The question here was which of the 13 films with (110) faces that contain sulfur reaches an ionisation energy of 5.9 eV to within 0.1 eV. I used PBE in CP2K 2026.2 and calculated the candidates one after the other. The following table shows the band gap of the candidates, as known from earlier calculations.

```
candidate,crystal structure,film,band gap (eV)
Si7Se2S12(110),–,"14 Å, Se at the surface",2.13
CuInS2(110),I-42d,9.9 Å,0.56
Si7S12O2(110),–,"14 Å, O at the surface",3.15
Ga2Ag2S3O(110),–,"8 Å, O at the surface",1.09
HfSnS4(110),Imma,10.4 Å,0.96
Ga2Ag2SeS3(110),–,"8 Å, Se at the surface",1.65
SnS2(110),I-42d,8.7 Å,1.57
AgGaS2(110),I-42d,6.1 Å,1.95
Ga2Ag2TeS3(110),–,"8 Å, Te at the surface",1.68
Si7Te2S12(110),–,"14 Å, Te at the surface",1.65
YPbPS(110),P4/mmm,5.8 Å,0.36
PbS(110),rock salt,12.7 Å,1.14
SiS2(110),–,"14 Å, S at the surface",2.48
```

I chose the next candidate based on earlier results for films with (110) faces that contain sulfur, where a larger band gap usually comes with a higher ionisation energy.

My first calculation was for Ga2Ag2S3O(110), with a result of 5.6 eV.

Since the result was below the target, I moved to a larger band gap and tried PbS(110) (1.14 eV), which gave 4.5 eV.

The result for PbS(110) moved away from the target, against the rule of thumb, so the band gap is clearly not all that matters. I continued the search anyway. Because the result was too low, I looked for a larger band gap and chose Si7Se2S12(110) at 2.13 eV. I got 6.3 eV.

A straight line through the last two results puts the target at a band gap of about 1.91 eV. Of the candidates left, AgGaS2(110) (1.95 eV) comes nearest, and it gave 5.9 eV.

I took this crystal as the answer, having made four runs.